Identification of a crystal with the required Debye temperature among crystals of three elements

Among 12 crystals of three elements, one with a Debye temperature of 536 K within 20 K is searched for. Each candidate is calculated in turn with PET-OMat-S using UPET. For each candidate, the volume per atom from previous calculations is shown in the table below.

| candidate | structure | volume per atom (Å³) |
|---|---|---|
| FeCoB2 | Amm2 | 7.858 |
| TiTa2Si2 | P4/mbm | 15.591 |
| FeCo6Sb | P4/mmm | 11.872 |
| GaHgRe2 | P4/mmm | 16.540 |
| TaNbN | P4/nmm | 13.364 |
| FeCo3B4 | Pm | 7.835 |
| Hg3Te2Se | Imm2 | 34.824 |
| ZrTi3Re8 | P3m1 | 16.697 |
| LaMg2Co9 | R-3m | 13.892 |
| AlCuIr | Pmmm | 16.519 |
| MoGeO5 | Pmn2_1 | 12.665 |
| Ta3VB4 | Pm | 10.877 |

Among crystals of three elements, a larger volume per atom has mostly been found together with a lower Debye temperature in earlier calculations, and the search is guided accordingly.

A Debye temperature of 369 K is obtained for TaNbN, the first candidate.

Since the value is too low, FeCo3B4 is calculated next for its smaller volume per atom of 7.835 Å³. The result is 743 K.

The linear estimate based on the last two results is a volume per atom of 10.895 Å³. Ta3VB4, with 10.877 Å³, is the closest candidate left, and 617 K is obtained.

From a straight line through the two latest results, a volume per atom of about 12.833 Å³ is expected. Of the remaining crystals, MoGeO5 (12.665 Å³) is nearest, giving 526 K.

This matches 536 K within the tolerance, so the search is concluded with this crystal.